The search covers 10 crystals with the half-Heusler structure, looking for a maximum atomic spin moment of 1.904 μB within 0.100 μB. I calculated the maximum atomic spin moment for one candidate at a time, with r2SCAN in VASP. Here is the mean nearest-neighbour distance of each candidate, taken from earlier calculations:

| candidate | mean nearest-neighbour distance (Å) |
|---|---|
| MnAuSb | 2.78 |
| MnAuSi | 2.59 |
| TmNiBi | 2.79 |
| MnNiSb | 2.55 |
| AlCoCu | 2.40 |
| VWSi | 2.55 |
| MnPdSb | 2.69 |
| MnAuSn | 2.75 |
| VNiSb | 2.54 |
| DyNiSb | 2.74 |

The choice is guided by earlier results for crystals with the half-Heusler structure: in those, a larger mean nearest-neighbour distance mostly came with a larger maximum atomic spin moment. Starting with MnAuSb, the calculated maximum atomic spin moment is 4.378 μB. Too high, so the next choice is a crystal whose mean nearest-neighbour distance is smaller. That is VNiSb, at 2.54 Å, and it comes out at 2.022 μB. That is too high, so the next candidate should have a smaller mean nearest-neighbour distance: AlCoCu, with a mean nearest-neighbour distance of 2.40 Å. It gives 1.607 μB. So the search ends here with no hit. It is worth seeing how that conclusion is reached. The results and the guiding rule together say the wanted crystal should have a mean nearest-neighbour distance between 2.40 Å and 2.54 Å, and when I checked the candidates we had not run yet, none of them fell between those values. The closest result was VNiSb's, at 2.022 μB.